## Mo4SeS7 (P3m1): volume per atom as controlled by biaxial strain in the (0001) plane

Using MACE-MPA-0+D3(BJ) in MACE 0.3.16, the biaxial strain in the (0001) plane was adjusted from run to run to bring the volume per atom of Mo4SeS7 (P3m1) to 17.898 Å³, within 0.020 Å³. The available settings are limited to -1.5, -1, -0.5 and 0 %.

Starting at 0 %, the value obtained is 18.031 Å³.

The current value is too high, and stretching a crystal usually gives it more volume. The search therefore continued with −0.5 %, which produced 17.894 Å³. That lies close enough to 17.898 Å³, and the search stops after two runs.